**Screening crystals of space group R-3c for a given value of minimum direct gap**

Which of 12 crystals of space group R-3c has a minimum direct gap of 4.9 eV, within 0.2 eV? The minimum direct gap is calculated with r2SCAN in GPAW, one candidate at a time. The crystal structures had been relaxed with PBEsol before these calculations.

The candidates are listed below together with their known mean atomic masses.

| candidate | mean atomic mass (u) |
|---|---|
| Y2O3 | 45.2 |
| Ga2O3 | 37.5 |
| MgCO3 | 16.9 |
| GaBO3 | 25.7 |
| CdSe3C | 72.3 |
| ScBO3 | 20.8 |
| YAlSe3 | 70.6 |
| YAlO3 | 32.8 |
| CdCS3 | 44.1 |
| AlInO3 | 38.0 |
| TeO3 | 43.9 |
| YAlS3 | 42.4 |

Since earlier results for crystals of space group R-3c show that those with a higher mean atomic mass mostly have a smaller minimum direct gap, the mean atomic mass of each candidate offered a guide to where its minimum direct gap would lie. Starting with YAlSe3, the calculation gives 1.1 eV. With the value too low, a candidate with a lower mean atomic mass follows. Ga2O3, whose mean atomic mass is 37.5 u, gives 3.7 eV. A straight line through the last two results puts the target at a mean atomic mass of about 22.2 u. Of the candidates left, ScBO3 comes nearest (20.8 u), and it gives 4.9 eV. The crystal therefore meets the condition, and no further candidates need to be checked.